# Mean nearest-neighbour distance of ZrSi2O6 (C222) as a function of biaxial strain in the (001) plane

Target: a mean nearest-neighbour distance of 1.674 Å for ZrSi2O6 (C222), within 0.001 Å. Variable: biaxial strain in the (001) plane. Method: CHGNet 0.3.0 in the chgnet package. Runs can be made only at 0, +1.5, +3 and +4.5 %. Settings in between cannot be run.

The first run is at 0 %. It gives 1.667 Å. Because stretching a crystal usually moves its atoms apart and the current value is too low, the next setting to try is +3 %. This yields 1.674 Å. This lies within the tolerance. The search ends.